### Adjusting pressure to reach a target volume per atom for Ti3V2N5 (R-3m)

This section describes a search for the pressure at which the calculated volume per atom of Ti3V2N5 (R-3m) equals 8.56 Å³ within 0.02 Å³. All runs used PBEsol as implemented in Quantum ESPRESSO. Runs are available at 0, 5, 10, 15 and 20 GPa and at no other settings.

A calculation at 0 GPa gives a value of 8.94 Å³.

Given that pressure lowers the volume per atom, and that the value found so far is too high, the search continues at 5 GPa. The result there is 8.80 Å³.

From the last two runs, a linear estimate puts the target at approximately 13.6 GPa. At 15 GPa, the closest available setting, the value is 8.56 Å³.

This lies within the tolerance, and the search ends here.